This search looks for the strain along [111] under uniaxial stress that brings the density of BAs (zinc blende) to 5.179 g/cm³. A deviation of up to 0.007 g/cm³ is accepted. All runs use PBEsol in GPAW 26.7.0. Calculations could be carried out at 0, +1.2, +2.4 and +3.6 % and at no other settings.

We begin at 0 %. The result is 5.232 g/cm³. The result so far is too high. It is known that stretching a crystal usually lowers its density. The next run therefore uses +1.2 %. It gives 5.183 g/cm³. The tolerance is met, and the search stops after two runs.